The question here is at which strain along [0001] under uniaxial stress the volume per atom of BN (P-6m2) reaches 9.39 Å³, within 0.01 Å³. Calculations with GFN1-xTB in tblite are used to answer it. Calculations are available only at the following settings: 0, +0.5, +1 and +1.5 %.

The first run, at 0 %, gives 9.26 Å³.

The value so far is too low. Since stretching a crystal usually gives it more volume, the next setting to try is +1 %, which gives 9.35 Å³.

A linear estimate from the last two points puts the target near +1.44 %, so we run at +1.5 %, the closest setting, and obtain 9.40 Å³.

This is within the tolerance, so the search ends here after three runs.